This section looks at the mean nearest-neighbour distance of ScN (rock salt). We look for the strain along [110] under uniaxial stress where it equals 2.2377 Å, within 0.0010 Å. All runs use SevenNet-l3i5 in SevenNet 0.13.0. The runs are limited to -2.4, -1.6, -0.8 and 0 %.

The first result, at 0 %, is 2.2553 Å. It is known that stretching a crystal usually moves its atoms apart. The current value is too high, so the next setting was −0.8 %. This run gave 2.2480 Å. A straight line through the last two runs reaches the target at about −1.93 %. The nearest setting we can use is −1.6 %. It gives 2.2409 Å. The direction was right, but the step was too small. A run at −2.4 %, further along, gives 2.2340 Å. Between −2.4 % and −1.6 % there is no other setting. The target of 2.2377 Å lies between their results, but neither is within the tolerance. The closest is −1.6 %, with 2.2409 Å. A linear estimate gives about −1.97 %.